Using PBE in Quantum ESPRESSO, I looked for the biaxial strain in the (001) plane that brings the band gap of Li3AsO4 (Pnma) to 4.269 eV, to within 0.006 eV. Keep in mind that we can run it at -1.5, -0.75, 0, +0.75 and +1.5 %, and at no other setting.

The first run, at 0 %, gave 4.247 eV. That is too low, and from one run alone it isn't clear which way to go, so the second run was at −0.75 %. It gave 4.271 eV. That meets the target within the tolerance, so there was no need to go further. In all, the search used two runs.